Among 13 crystals that contain gallium, the task is to find a crystal whose formation energy is -1.260 eV/atom to within 0.030 eV/atom. The formation energy is calculated with PET-OMAD-S, in UPET, candidate by candidate. Earlier calculations give the following volume per atom for each candidate.

```
candidate    structure  volume per atom (Å³)
Al2Ga2PN3         Pmm2                 12.82
Ga2AsP           I-42d                 21.35
Ga2In2SbP3        Cmm2                 24.67
Ga4In2Sb5N        P3m1                 27.50
AlGa10SbP12         P1                 20.74
Ga3B2Sb2P3         R3m                 19.16
GaIn2Se3         P-3m1                 23.28
GaInSb2          P-4m2                 31.51
Al6GaBN8            Cm                  9.97
AlGaBiAs          P3m1                 27.05
Ga3In2B3N8          Pm                 10.06
GaIn3N4         P6_3mc                 14.40
Al4GaAs4P          R3m                 22.34
```

For crystals that contain gallium, earlier data link a larger volume per atom to a higher formation energy in most cases, and this steers the selection.

1. A first calculation, for GaIn3N4, gives -0.147 eV/atom.
2. That is too high. The next candidate has a smaller volume per atom: Al6GaBN8 (9.97 Å³), which gives -1.250 eV/atom.

The result for Al6GaBN8, -1.250 eV/atom, meets the target of -1.260 eV/atom.